Calculations with PBEsol in FLEUR are used to search 9 crystals that contain gallium. The target is a band gap of 4.02 eV, with a tolerance of 0.05 eV. One candidate is calculated at a time. Below, the candidates appear with their known mean atomic mass.

```
candidate   structure  mean atomic mass (u)
LiGaO2           R-3m                  27.2
Eu3Ga           Fm-3m                 131.4
SrTiGaIr        F-43m                  99.4
YScGaN3          Imm2                  40.9
AlGa3As2P2         Pm                  56.0
AlGaInBP4          Cm                  43.3
GaAuAsP          P3m1                  93.1
GaInBP3          P3m1                  48.0
Mn3GaN          Pm-3m                  49.7
```

The choice is guided by a trend. For crystals that contain gallium, those with a higher mean atomic mass mostly show a smaller band gap.

We begin with GaAuAsP. The result is 0.00 eV.

Too low. We move to a lower mean atomic mass and select LiGaO2, with 27.2 u. There the value is 3.99 eV.

This is the crystal we were looking for.